# Matching a target formation energy among crystals that contain aluminium

Which of 11 crystals that contain aluminium has a formation energy of -0.4403 eV/atom, within 0.0300 eV/atom? The formation energy is calculated for one candidate at a time with PBEsol in VASP 6.6.1. The table below gives the mean nearest-neighbour distance of each candidate, taken from earlier calculations.

| candidate | structure | mean nearest-neighbour distance (Å) |
|---|---|---|
| NbAlRu | Amm2 | 2.59 |
| LuAlO3 | P-3m1 | 2.06 |
| Al2Ni | antifluorite | 2.44 |
| Al2Ga2SiCO2 | P3m1 | 1.98 |
| LuAlP2 | P3m1 | 2.43 |
| AlGa6SbAs6 | Cm | 2.46 |
| AlGaInP3 | Pm | 2.39 |
| Li3Al5 | P2/m | 2.78 |
| AlGa5P6 | R3 | 2.35 |
| LiAl2Cu2 | P4/nmm | 2.51 |
| Ga3AlN4 | P-43m | 1.91 |

For crystals that contain aluminium, earlier results link mean nearest-neighbour distance and formation energy. A larger mean nearest-neighbour distance usually comes with a higher formation energy. The next candidate is chosen on this basis.

The search starts with LuAlO3, whose formation energy is -3.0939 eV/atom. That is too low. The next candidate has a larger mean nearest-neighbour distance. It is Li3Al5, at 2.78 Å, and it gives -0.0852 eV/atom. The result is above the target, so a crystal with a smaller mean nearest-neighbour distance comes next. This is NbAlRu, with 2.59 Å. Its result is -0.3370 eV/atom. By a straight line through the last two results, the target lies near a mean nearest-neighbour distance of 2.51 Å. LiAl2Cu2 comes closest among the rest (2.51 Å) and gives 0.0059 eV/atom. The result for LiAl2Cu2 moved away from the target, against the rule of thumb. So the mean nearest-neighbour distance is not all that counts. The search goes on. Since the value exceeds the target, the next candidate is AlGa5P6, whose mean nearest-neighbour distance is smaller at 2.35 Å. Its result is -0.4248 eV/atom. Its value meets the target of -0.4403 eV/atom. This is the crystal that was looked for.